Target volume per atom of Sr (fcc): determination of the required share of Sr replaced by Ca

At which share of Sr replaced by Ca does the volume per atom of Sr (fcc) come to 46.36 Å³, within 0.60 Å³? This is answered by PBE calculations carried out in the unnamed plane-wave code. Only 0, 33.3, 66.7, 83.3 and 100 % are supported as settings for new runs.

The first run, at 100 %, gives 42.20 Å³. A result below the target was obtained at the very first setting, which lay at one end of the range. Only one direction was therefore left open, and 83.3 % was run next, giving 44.15 Å³.

Linear estimation from the last two runs gives about 64 %. The run is made at 66.7 %, the closest available, with the result 46.15 Å³. This result lies within the tolerance of the target value, so no further runs were made.